The task is to find a longitudinal speed of sound of 7.033 km/s, within 0.090 km/s, among 10 crystals of space group C222. Candidates are calculated one at a time using PET-OMat-S in UPET.

Earlier calculations already provide the mean nearest-neighbour distance for every candidate, listed here.

| candidate | mean nearest-neighbour distance (Å) |
|---|---|
| Zr2TaGe6 | 2.723 |
| Ti2TaVSi4Ge4 | 2.569 |
| Ti2VMoSi8 | 2.504 |
| ZrHfTi2Si8 | 2.599 |
| Zr2CrSi6 | 2.537 |
| Hf2TiSi6 | 2.607 |
| Zr2TiTaSi8 | 2.608 |
| Ti2NbVO8 | 1.969 |
| NiPdSn8 | 2.752 |
| Ti2NbGe6 | 2.669 |

In earlier results for crystals of space group C222, the mean nearest-neighbour distance and the longitudinal speed of sound mostly moved in opposite directions, with a larger mean nearest-neighbour distance matching a lower longitudinal speed of sound. This informs which candidate comes next. The first candidate is Hf2TiSi6, and its longitudinal speed of sound comes out as 5.960 km/s. Since the value is below the target, we turn to Zr2CrSi6, with a smaller mean nearest-neighbour distance of 2.537 Å. It returns 7.038 km/s. The result is close enough to 7.033 km/s, and this crystal completes the search.